Among 10 crystals of three elements, we want one whose effective electron mass comes to 0.179 mₑ, within 0.010 mₑ. The calculations use PBEsol+D3(BJ) in GPAW, one candidate at a time.

Before we start, it helps to look at the minimum direct gap of each candidate. These values come from earlier calculations:

| candidate | structure | minimum direct gap (eV) |
|---|---|---|
| CaMg2Bi2 | P-3m1 | 0.8 |
| LiGaO2 | R-3m | 4.1 |
| Al2SeS | P6_3mc | 2.2 |
| Al2SbAs | R3m | 0.6 |
| Mg2PI | R3m | 1.1 |
| B4PN3 | P-6m2 | 0.4 |
| Ga2InP3 | P3m1 | 1.1 |
| Al3Sb2As | P3m1 | 0.5 |
| ZnHgS2 | R3m | 0.4 |
| Mg2SeS | P-4m2 | 2.8 |

Earlier results for crystals of three elements show that those with a larger minimum direct gap mostly have a larger effective electron mass. We use this to guide our choice.

The first candidate is Al2SbAs, which gives 0.113 mₑ. That is too low, so next we try a crystal with a larger minimum direct gap: Mg2PI, whose minimum direct gap is 1.1 eV. It gives 0.181 mₑ. That is the crystal we wanted. The search ends here.